Runs with r2SCAN in the unnamed code determine at which share of Sn replaced by Ti the lattice parameter a of SnO2 (rutile) comes to 4.638 Å, within 0.008 Å. Results can be obtained for 0, 25, 50, 75 and 100 %, but not for intermediate or other settings.

We start at 50 % and obtain 4.679 Å. The result exceeds the target, but one run cannot show the direction. A second run, at 100 %, yields 4.597 Å. A linear estimate from the last two runs gives about 75 %. The closest setting available is 75 %, which yields 4.643 Å. This lies within the tolerance, and the search is complete.